The task is to find which of 8 titanium-doped crystals comes to a substitution energy of 0.511 eV, allowing 0.040 eV. The candidates are calculated with PET-OMAD-S in UPET 0.3.1, one at a time. The table below lists the change in volume per atom of each candidate, taken from earlier calculations.

| candidate | crystal structure | defect | change in volume (%) |
|---|---|---|---|
| Hf5N4 | R-3m | Ti-doped, cell of 36 atoms | -0.845 |
| TaNb3C3 | R3m | Ti-doped, +1.5% biaxial strain in the (0001) plane, cell of 28 atoms | -0.172 |
| TaWSi4 | C2/m | Ti-doped, cell of 36 atoms | -0.321 |
| HfTaNb2C4 | P4/mmm | Ti-doped, cell of 32 atoms | -0.457 |
| ZrBeB | P-6m2 | Ti-doped, cell of 24 atoms | -2.028 |
| Nb4Al2CN | P-3m1 | Ti-doped, cell of 32 atoms | -0.402 |
| Sc2AlN3 | Immm | Ti-doped, cell of 30 atoms | -1.273 |
| YScInN3 | P3m1 | Ti-doped, cell of 24 atoms | -2.766 |

Earlier results for titanium-doped crystals show that those with a larger change in volume per atom mostly have a lower value of the substitution energy. This was used to guide the choice of candidates.

The search starts with Ti-doped ZrBeB, which gives 0.361 eV. Since the result is below the target, a crystal with a smaller change in volume per atom is chosen next. This is Ti-doped YScInN3, whose change in volume per atom is -2.766 %, and it gives 0.507 eV. Since this lies within the tolerance, this crystal is the one being searched for.